There are 10 cerium-doped crystals that contain oxygen to choose from. We want one whose change in volume per atom is 4.2 %, within 0.2 %, and we calculate one candidate at a time with MACE-MPA-0 in MACE.

We start from values found in earlier calculations. The following table gives the distance to the site's neighbours for each candidate.

```
candidate  crystal structure                      defect  mean distance to neighbours (Å)
HfO2                P4_2/nmc  Ce-doped, cell of 24 atoms                            2.259
Ta2O5                   C2/c  Ce-doped, cell of 42 atoms                            2.237
SrTiO3                I4/mcm  Ce-doped, cell of 40 atoms                            2.174
Y2O3                    Ia-3  Ce-doped, cell of 40 atoms                            2.296
Sc2AlInO6                 R3  Ce-doped, cell of 40 atoms                            2.260
In2O3                   Ia-3  Ce-doped, cell of 40 atoms                            2.268
La2Ti2O7              Cmc2_1  Ce-doped, cell of 44 atoms                            2.426
AlGaO3                   R32  Ce-doped, cell of 40 atoms                            2.251
La2O3                  P-3m1  Ce-doped, cell of 30 atoms                            2.467
Al3GaO6                   R3  Ce-doped, cell of 40 atoms                            2.276
```

For cerium-doped crystals that contain oxygen, earlier results suggest a pattern. Where the distance to the site's neighbours is larger, the change in volume per atom is mostly smaller. We let this guide the search. The first candidate is Ce-doped Sc2AlInO6, which gives 2.3 %. We are below the target, so the next crystal should have a smaller distance to the site's neighbours. Ce-doped Ta2O5 fits, with 2.237 Å, and gives 3.0 %. A linear estimate from the last two results points to a distance to the site's neighbours of about 2.198 Å. Among the remaining crystals, Ce-doped SrTiO3 is closest at 2.174 Å, and it yields 4.1 %. That value is near enough to the target, and we stop here with this crystal.